The pressure that gives MgSnO2 (P4mm) a chosen density

For MgSnO2 (P4mm), the aim is to locate the pressure at which the density equals 4.85 g/cm³ within 0.04 g/cm³. The runs below were done with PBE+D3(BJ) in VASP. For this question the available runs cover 0, 2, 4 and 6 GPa only.

Starting at 0 GPa, the calculation gives 4.25 g/cm³. So far the result is too low. It is known that pressure raises the density, so 4 GPa is the natural next step, and it gives 4.83 g/cm³. The value is close enough to the target of 4.85 g/cm³, which ends the search after two runs.